For Ti3AlC2 (P6_3/mmc), the density depends on the biaxial strain in the (0001) plane. Runs with PBEsol in SIESTA 5.4.2 find the biaxial strain in the (0001) plane that gives 4.338 g/cm³, within 0.007 g/cm³. Calculations can be done at -1, -0.5, 0, +0.5 and +1 % and at no other setting.

At 0 %, the first run gives 4.304 g/cm³. The value so far is too low. Since stretching a crystal usually lowers its density, the next setting is -0.5 %. It gives 4.337 g/cm³. This lies within the tolerance. The search is complete after two runs.